Among 10 crystals of space group P2_1, which one has a band gap of 3.75 eV, within 0.10 eV? Calculations with G0W0@PBE in VASP 6.6.1 check one candidate at a time. Relaxation of the structures was done earlier, with PBEsol. The mean atomic mass of each candidate is already known:

\begin{tabular}{lr}
\hline
candidate & mean atomic mass (u) \\
\hline
AlGaInN3 & 42.26 \\
SiGeO4 & 27.45 \\
ZrHfO4 & 55.62 \\
ScNbO4 & 33.64 \\
AlGaO3 & 28.94 \\
YAlInN3 & 45.45 \\
Fe2SbAsS2 & 62.08 \\
YNbO4 & 40.97 \\
SiGeN2O & 28.95 \\
ScTaO4 & 48.32 \\
\hline
\end{tabular}

For crystals of space group P2_1, those with a higher mean atomic mass mostly have a smaller band gap. This guides the choice.

1. The calculation for AlGaInN3 comes first. It gives a band gap of 2.64 eV.
2. Too low. Next is SiGeN2O, whose mean atomic mass is lower (28.95 u). The result is 5.95 eV.
3. The last two results give a straight line. The target lies at a mean atomic mass of about 37.80 u. Of the candidates left, YNbO4 is closest (40.97 u). It gives 4.00 eV.

Result: no crystal found. The runs so far and the search rule place the mean atomic mass between 40.97 u and 42.26 u. No untried candidate lies in that range. The closest value came from YNbO4, with 4.00 eV.